This section searches 14 crystals that contain chromium for a crystal with a transverse speed of sound of 1.70 km/s, to within 0.10 km/s. Each candidate in turn is calculated in UPET with PET-OMat-S.

The table below lists the mean atomic mass of each candidate, which is already known.

```
candidate   structure  mean atomic mass (u)
Ta2CrC2          R-3m                    88
VCr         CsCl type                    51
MnCrBi2         P-3m1                   131
CrCoPt2O4         P-1                    71
HfCrWN3          P3m1                    76
Ti6CrSiC4       P-6m2                    35
ZrTiCr2N4      P4/mmm                    37
TiCr4C5          R-3m                    32
Zn2Cr3AlS8       R-3m                    41
TiV3Cr8         P-4m2                    51
CrMoTe2C2        P2/m                    71
Ta2Cr3CN4        Amm2                    59
Li12CrMoN8      P-4m2                    16
ZrHf2Cr3N6       Amm2                    57
```

For crystals that contain chromium, earlier results link a higher mean atomic mass to a lower transverse speed of sound in most cases. The choice of the next candidate follows this rule. A first calculation, for CrMoTe2C2, yields a transverse speed of sound of 2.85 km/s. This is too high, so a crystal with a higher mean atomic mass comes next: Ta2CrC2, with 88 u. It gives 3.22 km/s. With Ta2CrC2, the result departs from the target rather than approaching it. This shows that the mean atomic mass is not all that matters, and the search continues. With the last value too high, MnCrBi2 is taken next, as its mean atomic mass (131 u) is higher. The calculation yields 1.72 km/s. That matches the target of 1.70 km/s within the tolerance, so this is the crystal that was looked for.